**The share of Nb replaced by Ti at which ZrNb3B8 (P6/mmm) attains a given lattice parameter c**

The share of Nb replaced by Ti is sought at which ZrNb3B8 (P6/mmm) has a lattice parameter c of 3.353 Å, within 0.003 Å, using calculations with PBE in VASP 6.6.1. No settings other than 0, 33.3, 66.7 and 100 % were accessible to the calculations.

At 0 %, the first run yields 3.374 Å. The first run, at the extreme end of the available settings, gives a value above the target, so only the settings on one side remain. The next is 66.7 %, which gives 3.335 Å. A linear estimate from the last two runs puts the target near 36 %. The closest setting available is 33.3 %, which gives 3.353 Å. The search ends at 33.3 %, whose value of 3.353 Å meets the target, after three runs.